The biaxial strain in the (100) plane at which Mg3BN3 (P4/mmm) reaches a target maximum zone-centre phonon frequency without LO shift

We determine the biaxial strain in the (100) plane at which Mg3BN3 (P4/mmm) has a maximum zone-centre phonon frequency without LO shift of 1754.49 cm⁻¹. The tolerance is 2.00 cm⁻¹. Calculations use r2SCAN as implemented in VASP. Calculations are available only at -0.75, 0, +0.75 and +1.5 %.

The initial setting is +0.75 %. It yields 1765.05 cm⁻¹. This is above the target. We probe a second setting, 0 %, to find the trend. The result is 1777.61 cm⁻¹.

The last two runs define a straight line. This line meets the target at about +1.38 %. We use +1.5 %, the nearest available setting, and obtain 1753.35 cm⁻¹. This is within the tolerance, so no further run is needed.